### Finding the biaxial strain in the (001) plane that gives PbS (rock salt) a set strain normal to the plane

At which biaxial strain in the (001) plane does the strain normal to the plane of PbS (rock salt) come to 0.11 %? We accept results within 0.02 %. The calculations use PET-OMat-S in UPET 0.3.1. The runs are limited to -1, -0.5, +0.5 and +1 %.

The first result, at +0.5 %, is −0.11 %.
It is known that a crystal that is stretched in a plane usually gets thinner across it. The current value is too low, so the next setting was −1 %. This run gave 0.23 %.
A linear estimate from the last two runs gives about −0.47 %. The closest setting we have is −0.5 %. The run there gives 0.10 %.
That is close enough to the target of 0.11 %. The search stops here.

The next table shows every run in the order it was done.

```
strain (%)  normal strain (%)
0.5                     −0.11
−1                       0.23
−0.5                     0.10
```